At which strain along [110] under uniaxial stress does the mean nearest-neighbour distance of Si7C (P-4m2) come to 2.223 Å, within 0.001 Å? Calculations with r2SCAN in VASP 6.6.1 answer this. Runs are possible at -3, -1.5, 0, +1.5 and +3 % only.

The first run, at 0 %, gives 2.217 Å.

The value so far is too low. Since stretching a crystal usually moves its atoms apart, the search moves to +3 %, which gives 2.230 Å.

A straight line through the last two runs reaches the target at about +1.4 %. The nearest available setting is +1.5 %, and it gives 2.223 Å.

This meets the target of 2.223 Å within the tolerance, so no further run follows.

All runs appear below in the sequence in which they were carried out.

```
strain (%)  mean nearest-neighbour distance (Å)
0                                         2.217
3                                         2.230
1.5                                       2.223
```